Which of 14 crystals that contain chromium has a mean nearest-neighbour distance of 2.709 Å, within 0.030 Å? To answer this, PBEsol calculations in VASP were run for one candidate at a time. Known values of the mean atomic mass for the candidates were as follows.

```
candidate   structure  mean atomic mass (u)
Cr2GaCuSe6         R3                  71.1
Cr2S3O3          Cmmm                  31.0
NbCr2N3          Immm                  39.8
CrAgTe2           R3m                 103.8
CrNiF4           Cmmm                  31.1
CrSi2        fluorite                  36.1
Ti5V3Cr16       P-43m                  51.0
TaCrWN3           P-6                  76.5
MnCr2Sb3        P-3m1                  87.4
CrFePt2        P4/mmm                 124.5
Zr2HfCr          Pmmm                 103.2
La2NbCrGe6      P-3m1                  85.9
HfCrN2          P-6m2                  64.6
CrFeTeS          P3m1                  66.9
```

Earlier results for crystals that contain chromium showed that those with a higher mean atomic mass mostly had a larger mean nearest-neighbour distance. This trend guided the choice of candidates.

Candidate 1, CrNiF4, gave a mean nearest-neighbour distance of 1.970 Å.

The result lay below the target. The next candidate, Zr2HfCr, had a higher mean atomic mass (103.2 u) and gave 2.903 Å.

A straight line through the last two results put the target at a mean atomic mass of about 88.2 u. Of the remaining candidates, MnCr2Sb3 came nearest (87.4 u) and gave 2.680 Å.

With this result inside the tolerance, the crystal was identified and no further candidates were examined. The search used three runs.